Selecting among crystals of space group Amm2 by minimum direct gap

Out of 8 crystals of space group Amm2, one with a minimum direct gap of 6.0 eV is wanted, within 0.2 eV. The minimum direct gap of each candidate is calculated separately, with HSE03 in the unnamed code. Before these calculations, the structures were relaxed with PBE.

The table below lists the mean atomic mass of each candidate, which is already known.

| candidate | mean atomic mass (u) |
|---|---|
| Al2Ga2AsP3 | 45.2 |
| MgZnSn4O10 | 45.3 |
| BaTiO3 | 46.6 |
| MgZnSi4O10 | 22.6 |
| ZrHfTi2S8 | 51.8 |
| ZrHfTi2O8 | 41.1 |
| MgZr4ZnO10 | 38.4 |
| MgZnGe4O10 | 33.8 |

In earlier results for crystals of space group Amm2, the mean atomic mass and the minimum direct gap mostly move in opposite directions, so that a higher mean atomic mass tends to mean a smaller minimum direct gap. The candidates are picked with this in mind. The search begins with Al2Ga2AsP3. Its minimum direct gap is 2.0 eV. The result is below the target. We therefore move to a crystal with a lower mean atomic mass, namely MgZnSi4O10 (22.6 u), which gives 5.9 eV. This is the crystal the search was looking for.